Finding the pressure that gives KLaHf2O6 (Fm-3m) a chosen minimum direct gap

The question here is at which pressure the minimum direct gap of KLaHf2O6 (Fm-3m) reaches 3.46 eV, within 0.01 eV. We answer it with r2SCAN calculations in VASP 6.6.1. The settings we can run are 0, 3, 6, 9 and 12 GPa, and those are the only ones available to us.

The first run is at 0 GPa, and it gives 3.32 eV. Since the first run sat at one end of the range and its value was already too low, there is only one direction left to go. So we move to 3 GPa, which gives 3.39 eV. From the last two runs, a linear estimate says about 6.0 GPa. We go to 6 GPa, as close as we can get, and the result is 3.46 eV. This is close enough to 3.46 eV, and we can stop after three runs.